This search looks for the shear strain between [100] and [001] that gives Ba4Sn5PbO15 (P4/mmm) a mean nearest-neighbour distance of 2.2338 Å, within 0.0010 Å. All runs use PET-OMat-S+D3(BJ) in UPET. Calculations can be done for 0, +2.25, +4.5 and +6.75 % and for no other settings.

Starting point: +4.5 %. Result: 2.2303 Å. Below target. With one point the trend is unknown, so +2.25 % is tried next. Result: 2.2370 Å. The search ends without a match. Settings +2.25 % and +4.5 % bracket the target of 2.2338 Å. Neither is close enough. +2.25 % comes closest, with 2.2370 Å. Interpolating between the two gives about +3.3 %.